The question here is which of 12 crystals of space group Cmmm that contain oxygen has an effective hole mass of 1.07 mₑ to within 0.07 mₑ. We calculate the effective hole mass candidate by candidate with mBJ, using VASP. All structures were taken from an earlier relaxation with PBEsol. Each candidate's minimum direct gap is already available from earlier calculations, and we list these values here.

```
candidate  minimum direct gap (eV)
NbAsO4                         0.9
NbGaO4                         2.7
GeTeO4                         2.3
YNbO4                          3.4
HfGeO4                         3.5
ZrSiO4                         2.7
NbBiO4                         2.0
HfSiO4                         3.6
HfTeO4                         2.6
ScNbO4                         3.1
SiCO4                          3.3
ZrTeO4                         2.4
```

In earlier results for crystals of space group Cmmm that contain oxygen, candidates with a larger minimum direct gap mostly also had a larger effective hole mass, so we let the minimum direct gap steer the search.

1. Calculating HfGeO4 first, we find an effective hole mass of 1.93 mₑ.
2. The value lies above the target, so we move to HfTeO4, whose smaller minimum direct gap of 2.6 eV should help. It gives 2.27 mₑ.
3. The result for HfTeO4 moved away from the target, against the rule of thumb, so the minimum direct gap is not all that matters here. We continue the search. To bring the result down, we pick a crystal with a smaller minimum direct gap, namely NbAsO4 (0.9 eV), and obtain 1.02 mₑ.

This meets the target of 1.07 mₑ within the tolerance, so the search ends with this crystal.